This search looks for the share of Cd replaced by Mn that gives CdTe (zinc blende) a volume per atom of 36.436 Å³, within 0.200 Å³. All runs use PET-OMat-S in UPET. The available settings are 0, 25, 50, 75 and 100 %. No others can be run.

Run 1, at 75 %: 33.235 Å³. Below target. With one point the trend is unknown, so 100 % is tried next. Result: 32.499 Å³. The value moved away from the target. 25 %, on the other side, gives 35.020 Å³. Not far enough yet. Going on to 0 % gives 36.378 Å³. This is close enough. The search is complete after four runs.